For ZrRu (CsCl type), the question is which pressure gives a maximum zone-centre phonon frequency without LO shift of 218 cm⁻¹ within 2 cm⁻¹. Each run is a revPBE calculation in SIESTA 5.4.2. Calculations are available only at 0, 5, 10 and 20 GPa.

A first calculation at 0 GPa yields 184 cm⁻¹.

Because the first run, at the end of the range, gave too low a value, all remaining candidates lie on one side. The next is 5 GPa, with a result of 191 cm⁻¹.

By linear estimate from the last two runs, the target lies near 24.3 GPa. The run at 20 GPa, the closest setting available, gives 219 cm⁻¹.

This is within the tolerance of the target, and the search ends after three runs.